Finding a crystal of chosen transverse speed of sound among crystals with the zinc-blende structure

One candidate at a time, the transverse speed of sound of 11 crystals with the zinc-blende structure is calculated with RPBE in SIESTA until one comes to 2.84 km/s within 0.08 km/s.

The table gives the known mean atomic mass for every candidate.

| candidate | mean atomic mass (u) |
|---|---|
| HfN | 96.25 |
| MgTe | 75.95 |
| WC | 97.93 |
| SiC | 20.05 |
| ZnTe | 96.49 |
| SnC | 65.36 |
| CdS | 72.23 |
| CdTe | 120.00 |
| TiC | 29.94 |
| ZrC | 51.62 |
| CdSe | 95.69 |

For crystals with the zinc-blende structure, earlier data link a higher mean atomic mass to a lower transverse speed of sound in most cases, and this steers the selection.

The first candidate is WC, with a transverse speed of sound of 1.52 km/s.

Below target. Next is MgTe, whose mean atomic mass is lower, at 75.95 u. It returns 1.98 km/s.

A linear estimate from the last two results places the target near a mean atomic mass of 34.86 u. The closest remaining candidate is TiC, at 29.94 u, which gives 3.33 km/s.

The straight line through the two latest results meets the target at a mean atomic mass near 46.64 u. The next candidate, ZrC (51.62 u), returns 2.78 km/s.

ZrC meets the target with 2.78 km/s, after four runs.